### Searching among crystals of four elements for a given band gap

The task is to find which of 8 crystals of four elements has a band gap of 1.754 eV, within 0.200 eV. The band gap is calculated for one candidate at a time, with HSE06 in VASP 6.6.1. The geometries were taken from an earlier relaxation with PBE, a method different from the one used here.

What we know beforehand is the mean atomic mass of every candidate, listed here:

| candidate | mean atomic mass (u) |
|---|---|
| LaCuSeO (P4/nmm) | 74.36 |
| TaNb2VSe8 (Cmmm) | 87.46 |
| Cs2NaFeF6 (Fm-3m) | 45.86 |
| AlGaSbN (Pmm2) | 58.12 |
| BaSr2AsP (P4mm) | 83.69 |
| ZrHf2TiN4 (Pmm2) | 69.01 |
| LaScAl2O6 (R32) | 33.38 |
| Ba2SrHf3O9 (P4/mmm) | 69.45 |

For crystals of four elements, earlier results indicate that the mean atomic mass and the band gap mostly move in opposite directions, with a higher mean atomic mass going with a smaller band gap. We let this guide the search.

The search starts with Cs2NaFeF6, for which the result is 5.112 eV. The result is too high, so we pick Ba2SrHf3O9, which has a higher mean atomic mass of 69.45 u. Its calculation gives 5.083 eV. Since the result is above the target, we turn to a crystal with a higher mean atomic mass, namely BaSr2AsP (83.69 u). It gives 1.798 eV. The search is thus finished after three runs, since this crystal is the one we set out to find.